Crystals that contain cobalt screened by maximum atomic spin moment

Task: among 8 crystals that contain cobalt, find one whose maximum atomic spin moment is 2.63 μB, within 0.05 μB. The maximum atomic spin moment comes from v2-sregTM calculations in VASP, done one at a time. Before these calculations, the structures had been relaxed with PBEsol.

Previous calculations provide the density of states near the Fermi level for all candidates:

<table>
<tr><th>candidate</th><th>structure</th><th>DOS within 0.2 eV of the Fermi level (states/eV per atom)</th></tr>
<tr><td>Al2Fe4Co</td><td>R-3m</td><td>0.73</td></tr>
<tr><td>MnAlCo2</td><td>Heusler</td><td>0.49</td></tr>
<tr><td>TiCo3</td><td>Cu3Au type</td><td>0.94</td></tr>
<tr><td>FeCo3</td><td>Cu3Au type</td><td>0.73</td></tr>
<tr><td>MnCoGe</td><td>P6_3/mmc</td><td>0.69</td></tr>
<tr><td>MnCoRhGe</td><td>F-43m</td><td>0.26</td></tr>
<tr><td>Fe6CoGe</td><td>P4/mmm</td><td>0.73</td></tr>
<tr><td>AlCo3</td><td>Cu3Au type</td><td>0.72</td></tr>
</table>

Earlier results for crystals that contain cobalt show that those with a higher density of states near the Fermi level mostly have a smaller maximum atomic spin moment. This guides the choice of the next candidate. The search starts with TiCo3, which gives 1.13 μB. The value lies below the target, so the next candidate needs a lower density of states near the Fermi level. MnAlCo2, with 0.49 states/eV per atom, gives 2.59 μB. This crystal is the one that was looked for, and the search ends after two runs.